Which of 10 crystals that contain gallium comes to a band gap of 2.17 eV, within 0.09 eV, was determined through successive LDA calculations in SIESTA 5.4.2, one candidate per run. The table below lists the candidates together with their mean nearest-neighbour distance, taken from earlier calculations.

```
candidate    structure  mean nearest-neighbour distance (Å)
AlGa2InAsP3         Cm                                2.390
GaIn3As4           R3m                                2.557
GaInSb2           P3m1                                2.684
Sc2GaInSe6       P-6m2                                2.608
Ga4SbAsP2           Cm                                2.390
GaN          rock salt                                2.103
Ga2TeS            R-3m                                2.705
AlGa2BN4            Pm                                1.737
GaInTeSe         P-6m2                                2.591
GaAlN2            R-3m                                2.043
```

The choice was guided by earlier results for crystals that contain gallium, in which a larger mean nearest-neighbour distance usually accompanied a smaller band gap.

The search begins with Ga4SbAsP2, which gives 0.26 eV.

As the value is below the target, AlGa2BN4 is chosen next for its smaller mean nearest-neighbour distance of 1.737 Å, and it gives 2.61 eV.

Since the value exceeds the target, the next candidate is GaAlN2, whose mean nearest-neighbour distance is larger at 2.043 Å. Its result is 2.22 eV.

This crystal is therefore the one that was sought, and the search ended there.